This workflow looks for the biaxial strain in the (0001) plane that brings the mean nearest-neighbour distance of Zn5NiO6 (P3m1) to 1.9519 Å, with a tolerance of 0.0010 Å. The calculations use PBEsol in VASP. Only the settings -2, -1, 0, +1 and +2 % can be computed.

Starting at 0 %, the calculation returns 1.9617 Å. Because stretching a crystal usually moves its atoms apart, and the value so far is too high, the workflow moves to -1 %. This run gives 1.9570 Å. A straight line through the last two runs reaches the target at about -2.1 %. The nearest available setting is -2 %, which gives 1.9525 Å. That is close enough to the target of 1.9519 Å, and the search stops after three runs.